# Tuning the minimum direct gap of Al2O3 (R-3c) by biaxial strain in the (0001) plane

At which biaxial strain in the (0001) plane does the minimum direct gap of Al2O3 (R-3c) reach 6.09 eV, within 0.07 eV? Calculations with PBE in VASP 6.6.1 answer this. The available settings are limited to -3, -1.5, 0, +1.5 and +3 %.

At 0 %, the first result is 5.85 eV. Since the value is too low and its trend unknown, the next run goes to +3 % and gives 4.96 eV. By a straight line through the two latest values, the target lies at about -0.8 %. At -1.5 %, the nearest setting, the result is 6.14 eV. The target of 6.09 eV is met within the tolerance, and the search is complete.

The complete sequence of runs is given in the following table.

```
strain (%)  minimum direct gap (eV)
0                              5.85
3                              4.96
-1.5                           6.14
```